## Which of the crystals of space group P3m1 that contain carbon has the wanted elastic constant C11

We look among 11 crystals of space group P3m1 that contain carbon for one whose elastic constant C11 is 286 GPa, to within 10 GPa. Each candidate is calculated separately with GFN1-xTB in tblite 0.8.0. The table lists the mean nearest-neighbour distance of every candidate, taken from earlier calculations.

| candidate | mean nearest-neighbour distance (Å) |
|---|---|
| ZrSi3Ge3C | 2.27 |
| TaSi3Ge3C | 2.24 |
| TaSi5C6 | 1.94 |
| TiGe3C4 | 1.97 |
| Ge5PbC2 | 2.19 |
| ZrSi3C4 | 1.96 |
| TiSi3C4 | 1.92 |
| Si4GeC5 | 1.94 |
| Si4SnC5 | 1.93 |
| HfSi3C4 | 1.96 |
| Si5Ge2SnC4 | 2.01 |

Earlier results for crystals of space group P3m1 that contain carbon show that those with a larger mean nearest-neighbour distance mostly have a lower elastic constant C11. That guides the choice here.

We start with TaSi5C6, which gives 350 GPa. Above target. Next is Si5Ge2SnC4, with a larger mean nearest-neighbour distance of 2.01 Å. Result: 210 GPa. A straight line through the last two results puts the target at a mean nearest-neighbour distance of about 1.97 Å. Of the candidates left, TiGe3C4 comes nearest, at 1.97 Å, and gives 293 GPa. This is the crystal that was sought, with a value matching 286 GPa.